## MgAg (CsCl type): finding the share of Mg replaced by Cd that gives the wanted density

For MgAg (CsCl type), at which share of Mg replaced by Cd does the density come to 7.3 g/cm³ within 0.2 g/cm³? This is settled by PBE calculations in VASP 6.6.1. The set-up allows 0, 33.3, 66.7 and 100 % only, so any answer has to come from one of these.

At 100 % the calculation returns 9.4 g/cm³.

Value too high on the first run, at the limit of the range. With only one side left to try, 66.7 % is the obvious next step. It returns 8.3 g/cm³.

A straight line through the last two runs reaches the target at about 36 %. The nearest setting available is 33.3 %, which gives 7.2 g/cm³.

This meets the target of 7.3 g/cm³ to within the tolerance, and the search ends.